### The biaxial strain in the (0001) plane needed for a chosen volume per atom in Zn2GaIn3O8 (R-3m)

Target: a volume per atom of 11.813 Å³ for Zn2GaIn3O8 (R-3m), with a tolerance of 0.040 Å³. We vary the biaxial strain in the (0001) plane and calculate each case with PBEsol in VASP. The settings we can actually compute are -2.4, -1.2, 0, +1.2 and +2.4 %, and no others.

At 0 % the result is 12.155 Å³.

The current value is too high, and stretching a crystal usually gives it more volume. So the next run uses -2.4 %. The result is 11.803 Å³.

That is within the tolerance, so the search stops here.